### Volume per atom of K2TiCoO4 (Pmm2) and the pressure required for a given value

The task is to find the pressure at which K2TiCoO4 (Pmm2) has a volume per atom of 11.1 Å³, to within 0.1 Å³. The answer is sought through PBEsol calculations in VASP. Runs can be performed only at 0, 4, 8 and 12 GPa.

The first calculation, at 0 GPa, yields 11.9 Å³. The search has so far produced a value that is too high. Because pressure lowers the volume per atom, it proceeds to 8 GPa, where the result is 11.1 Å³. The result meets the target within the tolerance, and the search stops here, after two runs.